Which of 10 crystals with the wurtzite structure has a minimum direct gap of 1.70 eV, to within 0.09 eV? I answer it with r2SCAN+D3(BJ) in GPAW 26.7.0, one candidate after another.

Here is the formation energy for each candidate, as known from earlier calculations.

| candidate | formation energy (eV/atom) |
|---|---|
| GaN | -0.658 |
| AlSb | -0.232 |
| ZnSe | -0.831 |
| CuI | -0.331 |
| MgSe | -1.468 |
| CdS | -0.846 |
| CdTe | -0.520 |
| AlAs | -0.599 |
| CdSe | -0.729 |
| MgO | -2.889 |

Among crystals with the wurtzite structure, a higher formation energy mostly goes with a smaller minimum direct gap, according to earlier results. That guides which candidate I try.

MgSe goes first, at 3.43 eV. Too high, so I move to a higher formation energy. AlSb has -0.232 eV/atom and comes out at 1.46 eV. A straight line through the last two results puts the target at a formation energy of about -0.383 eV/atom. Of the crystals left, CuI comes nearest (-0.331 eV/atom), and it gives 1.73 eV. It falls within the tolerance, so this crystal is the one, found after three runs.